The task is to find, among 13 crystals of space group I-4m2, a crystal with an elastic constant C13 of 136.1 GPa, within 4.0 GPa. The elastic constant C13 is computed for one candidate after another, using LDA in the unnamed plane-wave code.

The table lists the mean nearest-neighbour distance of each candidate. These values come from earlier calculations.

| candidate | mean nearest-neighbour distance (Å) |
|---|---|
| Sc2SeO2 | 2.122 |
| CaCoNiSi2 | 2.393 |
| LaNbSi2O8 | 1.730 |
| ScNbSiGeO8 | 1.736 |
| YNbSiGeO8 | 1.752 |
| YNbSiGeS8 | 2.239 |
| NbAlSiGeO8 | 1.721 |
| LuNbSiGeO8 | 1.747 |
| Si2Pb3C | 2.495 |
| Si2Ge3C | 2.215 |
| LaNbGe2O8 | 1.828 |
| LaNbSiGeO8 | 1.773 |
| CaCoNiSn2 | 2.618 |

For crystals of space group I-4m2, earlier results link the mean nearest-neighbour distance to the elastic constant C13. A larger mean nearest-neighbour distance mostly comes with a lower elastic constant C13. The search follows this trend.

Step 1: calculate Sc2SeO2. The result is 87.1 GPa. Too low. Next comes NbAlSiGeO8, with a smaller mean nearest-neighbour distance of 1.721 Å. It yields 168.6 GPa. A straight line through the last two results puts the target at a mean nearest-neighbour distance of about 1.881 Å. Of the remaining crystals, LaNbGe2O8 comes nearest, with 1.828 Å. It gives 127.5 GPa. The linear estimate gives a mean nearest-neighbour distance of 1.806 Å. The best match left is LaNbSiGeO8, at 1.773 Å. The calculation gives 137.4 GPa. This is within the tolerance. So this crystal is the one we were looking for.